## Band gap of Ga5InN6 (Cm) versus biaxial strain in the (001) plane: search for a target value

Target: a band gap of 2.150 eV for Ga5InN6 (Cm), within 0.010 eV. The biaxial strain in the (001) plane is varied, and each run is calculated with HSE06@PBE in GPAW 26.7.0. The crystal structures were relaxed beforehand with PBE. Results can be obtained for -2, -1, 0, +1 and +2 %, but not for intermediate or other settings.

Starting at -1 %, the result is 2.265 eV. The result exceeds the target, but one run cannot show the direction. A second run, at -2 %, yields 2.309 eV. A linear estimate from the last two runs gives about +1.6 %. The closest setting available is +2 %, which yields 2.031 eV. By linear estimate from the last two runs, the target lies at about +0.3 %. The run at 0 %, the nearest setting available, gives 2.213 eV. A straight line through the last two runs reaches the target at about +0.7 %. The nearest available setting, +1 %, gives 2.148 eV. The result is within tolerance, which ends the search after five runs.